At what biaxial strain in the (111) plane does the minimum direct gap of BaTiO3 (cubic perovskite) reach 1.781 eV, within 0.009 eV? Calculations with PBEsol in SIESTA 5.4.2 answer this. Calculations can be done for -3, -2, -1 and 0 % and for no other setting.

Start at 0 %. This gives 1.878 eV. The result is too high, and the first run sat at the edge of the range. So only one direction is left. Running −2 % gives 1.776 eV. This meets the target, 1.781 eV, within the tolerance. The search took two runs.